The lattice parameter a of MgZnO2 (R3m) as a function of share of Mg replaced by Cd

I looked for the share of Mg replaced by Cd at which MgZnO2 (R3m) has a lattice parameter a of 3.27 Å, allowing 0.01 Å either way, and used SevenNet-l3i5 in SevenNet 0.13.0 for every run. Runs can be done at 0, 33.3, 66.7 and 100 % and at no other setting.

At 33.3 %, the first run gave 3.33 Å. The value is too high, and one run alone does not show the direction. A second run at 0 % gave 3.27 Å. Since this lies within the tolerance, no further runs were needed. The search took two runs in total.